The lattice parameter a of HfTeSe (single layer) depends on the share of Se replaced by S. We seek the setting that gives 3.8287 Å, within 0.0030 Å, using calculations with PBE in GPAW. The admissible settings for a run are 0, 25, 50, 75 and 100 %. No other values can be treated.

At 25 %, the initial run gives 3.8431 Å. Because the value is too high and its dependence on the setting is not yet known, a second run follows at 75 %. It gives 3.8126 Å. A straight line through the last two runs reaches the target at about 49 %. The nearest available setting is 50 %, which gives 3.8272 Å. This lies within the tolerance of the target, and the search ends here after three runs.